Setting the lattice parameter c of ZrSnS2 (R-3m) by variation of pressure

Task: find the pressure at which ZrSnS2 (R-3m) has a lattice parameter c of 24.4320 Å (tolerance 0.0200 Å). Calculations are run with PBEsol in VASP. Calculations can be carried out at 0, 0.5, 1 and 2 GPa and at no other settings.

Run 1, at 0 GPa: 24.8242 Å.

Because pressure usually shortens the lattice parameters, and the value obtained so far is too high, the search was moved to 1 GPa. This run gave 24.6074 Å.

The linear estimate is about 1.81 GPa. Nearest setting: 2 GPa. Result: 24.4261 Å.

The value is within the tolerance, and the search was stopped here, after three runs.